We look for the pressure at which the density of NiCu3 (Cmmm) reaches 9.39 g/cm³ within 0.02 g/cm³, and answer this with PBEsol calculations in GPAW. Calculations are possible at 0, 1.5, 3, 4.5 and 6 GPa and at no intermediate or further settings.

We start at 0 GPa and obtain 9.25 g/cm³. The current result is too low. It is known that pressure raises the density. The search accordingly steps to 3 GPa, where the value becomes 9.40 g/cm³. The value falls within the tolerance, and the search concludes here.